Here the question is which of 11 crystals that contain tin gives a maximum zone-centre phonon frequency without LO shift of 795 cm⁻¹. A deviation of 20 cm⁻¹ is allowed. The maximum zone-centre phonon frequency without LO shift is calculated candidate by candidate, using PBE in GPAW 26.7.0.

For each candidate, the volume per atom has already been calculated. The values are collected below.

```
candidate,structure,volume per atom (Å³)
Sn4Se3S,Pm-3m,27.0
ZnSnTeSe,P3m1,33.9
Si2GeSn3,P3m1,28.5
SnSiO4,I4_1md,10.3
ZrTiSn2O6,P4mm,14.3
Si5Sn,P3m1,22.8
V3Sn,Pm-3n,15.3
Ge2SnTeSe2,P3m1,26.6
Ge3Sn,P-6m2,26.9
ZnSnAsP,Pmm2,24.6
SiGe2SnO8,P2,9.8
```

Earlier results cover crystals that contain tin. In them, the maximum zone-centre phonon frequency without LO shift is mostly lower where the volume per atom is larger. This helps decide which candidate to try.

1. The search begins with Ge3Sn. The maximum zone-centre phonon frequency without LO shift is 266 cm⁻¹.
2. That is too low. So the next crystal should have a smaller volume per atom. The choice is SnSiO4, with a volume per atom of 10.3 Å³. It gives 828 cm⁻¹.
3. That is too high. So the next crystal should have a larger volume per atom. The choice is V3Sn, with a volume per atom of 15.3 Å³. It gives 251 cm⁻¹.
4. The value is too low. The next crystal, ZrTiSn2O6, has a smaller volume per atom: 14.3 Å³. It gives 782 cm⁻¹.

This is the crystal we were looking for.